This workflow searches 12 films with (110) faces for one whose ionisation energy equals 6.02 eV to within 0.10 eV, calculating candidates one after another with LDA in Quantum ESPRESSO 7.5. As a starting point, the workflow draws on earlier calculations of the band gap, listed here for every candidate.

```
candidate       crystal structure                    film  band gap (eV)
Cs2NaScF6(110)              Fm-3m                  12.1 Å           6.10
ZrSiO4(110)              I4_1/amd                   4.6 Å           3.94
In2Si2O7(110)                C2/m                  10.3 Å           2.45
In4Se3(110)                  Pnnm                   9.3 Å           0.16
TiO2(110)                I4_1/amd                   6.6 Å           2.19
Mg3ZnS4(110)               P4/mmm                   5.1 Å           1.95
GaN(110)                        –  8 Å, Ga at the surface           1.61
Cu3AgO2(110)                 Cmce                   8.7 Å           0.26
PbSe(110)               rock salt                   8.7 Å           0.91
YScAl2N4(110)                   –   8 Å, Y at the surface           0.22
SiO2(110)                       –  12 Å, O at the surface           3.83
MgZnO2(110)                P4/mmm                   6.3 Å           1.28
```

Earlier results for films with (110) faces indicate that a larger band gap mostly goes with a higher ionisation energy, and the workflow uses this to choose among the candidates. Starting the search, PbSe(110) is calculated first and gives 4.82 eV. This is too low, so the next candidate should have a larger band gap. The choice is TiO2(110), whose band gap is 2.19 eV, and it gives 6.78 eV. A linear estimate based on the last two results points to a band gap of about 1.69 eV, so GaN(110), whose band gap of 1.61 eV is nearest among those left, is calculated next. It gives 6.03 eV. This crystal satisfies the target within the tolerance, which ends the search after three runs.